**Screening crystals that contain copper for elastic constant C44**

Among 13 crystals that contain copper, one with an elastic constant C44 of 21.12 GPa, to within 2.00 GPa, is sought. Each candidate is calculated in turn with SevenNet-0 in SevenNet 0.13.0.

Below is the volume per atom of each candidate, taken from earlier calculations.

| candidate | volume per atom (Å³) |
|---|---|
| AlCu2Mo (F-43m) | 13.513 |
| CuPdSn2 (P-3m1) | 20.026 |
| Be4CdCu (F-43m) | 10.476 |
| TiAl2Cu (P4/mmm) | 14.867 |
| Cu2ICl (P3m1) | 23.708 |
| CaCuSi (P-62m) | 18.712 |
| Nb7Cu6 (R-3m) | 15.165 |
| Ga2CuPSe2 (I-4m2) | 21.928 |
| CoCu6Ag (P4/mmm) | 12.552 |
| NiCu4Ag2Pt (P4/mmm) | 13.685 |
| GaCo3Cu4 (P3m1) | 12.060 |
| In2CuAg (P3m1) | 20.607 |
| TiZnCu2Se4 (I-42m) | 22.730 |

Among crystals that contain copper, a larger volume per atom has mostly gone with a lower elastic constant C44 in earlier results. The search uses this to pick the next candidate.

The search starts with GaCo3Cu4, which gives 27.27 GPa. The result exceeds the target. NiCu4Ag2Pt, whose volume per atom is larger at 13.685 Å³, follows and gives 50.85 GPa. Against expectation, NiCu4Ag2Pt gives a value further from the target. The volume per atom is not the whole story, and further candidates follow. Since the value is above the target, Ga2CuPSe2 is chosen for its larger volume per atom of 21.928 Å³. Its result is 29.99 GPa. With the value too high, the next candidate is Cu2ICl, with a larger volume per atom (23.708 Å³). It yields 8.42 GPa. A linear estimate from the last two results gives a volume per atom of about 22.660 Å³. Of the remaining candidates, TiZnCu2Se4 (22.730 Å³) is closest. It yields 20.39 GPa. The search ends with this crystal, which meets the target of 21.12 GPa after five runs.